The aim is to find which of 9 crystals that contain calcium has a mean nearest-neighbour distance of 3.107 Å, within 0.030 Å. The mean nearest-neighbour distance is calculated for one candidate at a time, with PBEsol in VASP. For all candidates, the mean atomic mass is known in advance. It is listed in the following table.

```
candidate	structure	mean atomic mass (u)
CaVPbO4	I4mm	51.75
CaCo2O4	Pnma	31.71
CaLiN	Pnma	20.34
CaSn4O8	R-3m	49.45
CaLa2TiO6	P2_1/c	46.18
Ca2AuAs	Heusler	88.01
CaMo2As2	I4/mmm	76.36
CaZnSnSe4	Aem2	77.15
Ca3MgCdO5	Imm2	33.69
```

Within crystals that contain calcium, earlier results show a trend. Those whose mean atomic mass is higher mostly have a mean nearest-neighbour distance that is larger. This trend guides which candidate is taken next.

CaLiN is calculated first. The result is 2.183 Å. A result that is too low calls for a higher mean atomic mass. The candidate CaZnSnSe4 has 77.15 u. It yields 2.538 Å. Being below the target, this calls for a candidate with a higher mean atomic mass. Ca2AuAs, at 88.01 u, gives 3.096 Å. This crystal is therefore the one that was sought.